## Finding the share of Ge replaced by Si that gives Ge5Sn3 (Cm) a wanted lattice parameter a

For Ge5Sn3 (Cm), the lattice parameter a is to be brought to 15.598 Å, within 0.010 Å, by choosing the share of Ge replaced by Si. Calculations with SCAN in VASP 6.6.1 at different settings settle the question. Here the available settings are 0, 40, 60, 80 and 100 %, and results exist for no others.

A first calculation at 40 % yields 15.712 Å. This is too high, and with a single run it is not clear which way to go, so a second run is made at 80 %. It gives 15.568 Å. The target now lies between the results at 40 % and 80 %, so the next run is at 60 %, between the two. It gives 15.623 Å. The search therefore stops without success. The results for 60 % and 80 %, two neighbouring settings, enclose 15.598 Å, but neither is within the tolerance. We report 60 % as the closest, with 15.623 Å, and note that a straight line between the two results reaches the target at about 69 %.